Problem: among 12 crystals of four elements, find one with an effective electron mass within 0.060 mₑ of 0.454 mₑ. Method: PBE, in CP2K, calculating one candidate after another. Earlier calculations give the band gap of each candidate, listed in the table below.

| candidate | band gap (eV) |
|---|---|
| TaNbCu2O6 (R3) | 0.580 |
| Sr2ZrHfO6 (Pmma) | 3.706 |
| LaLuTa2O8 (P-1) | 4.044 |
| Sc2GeSe2S2 (Imm2) | 0.591 |
| KLaZr2O6 (I-42m) | 3.512 |
| BaSn2PbO6 (P4_2/mcm) | 1.087 |
| Sr2PtSO6 (C2/m) | 1.801 |
| Sc2TiPbO6 (Pmn2_1) | 2.038 |
| Al2GaSb2As (I-4m2) | 0.318 |
| ScAlInN3 (C2/c) | 1.981 |
| ZrSiSnO6 (P2) | 3.492 |
| SiGeSnS6 (P2) | 0.761 |

We can be guided by a trend seen before in crystals of four elements: those with a larger band gap mostly have a larger effective electron mass. For the first candidate, Sc2TiPbO6, we obtain an effective electron mass of 2.245 mₑ. Too high. We therefore choose Al2GaSb2As, whose band gap is smaller (0.318 eV), and find 0.038 mₑ. Drawing a straight line through the last two points, we expect the target near a band gap of 0.642 eV. The closest remaining candidate is Sc2GeSe2S2, at 0.591 eV, which yields 0.463 mₑ. The result fits the target of 0.454 mₑ, so this is the crystal we wanted. In all, the search took three runs.